Screening crystals of space group R-3m by volume per atom

Among 12 crystals of space group R-3m, I looked for one with a volume per atom of 14.42 Å³, within 0.60 Å³, calculating the volume per atom with PBE in VASP for one candidate at a time.

For all candidates the mean atomic mass was already available, as follows:

```
candidate  mean atomic mass (u)
Zn6O                         58
Zr2In3                      105
Be3Cd2S                      47
BBi                         110
Sc2SiSe                      49
LiReS2                       64
VSn                          85
Ti2Te2S                      77
Si2P3                        30
GeSnTe3                     115
CaLa2Cd3                    109
AuW2N3                      101
```

Earlier results for crystals of space group R-3m show that those with a higher mean atomic mass mostly have a larger volume per atom. I used this to guide the choice of candidates. The search began with Zr2In3, which gave 24.17 Å³. That is too high, so I took a crystal with a lower mean atomic mass next: Zn6O, with a mean atomic mass of 58 u. It gave 14.52 Å³. This crystal is therefore the one sought, found after two runs.